In this example we wanted to know at which share of Zn replaced by Cd the density of MgZn3O4 (Pm) reached 5.76 g/cm³, within 0.04 g/cm³. We answered this with PBEsol calculations in VASP. We restricted ourselves to 0, 16.7, 50, 83.3 and 100 %, because no calculations could be carried out at any other setting.

At 0 %, the first calculation gave 4.98 g/cm³.

We had started at one end of the range, and the result there was already too low. Because no setting lay further out on that side, the search could only continue in the other direction. The next run used 16.7 % and returned 5.18 g/cm³.

The last two runs defined a straight line, which met the target at about 65 %. We chose 50 % as the nearest setting, and it gave 5.51 g/cm³.

A straight line through the last two runs reached the target at about 75 %. The nearest setting available was 83.3 %, which gave 5.76 g/cm³.

This met the target of 5.76 g/cm³ within the tolerance, so we stopped.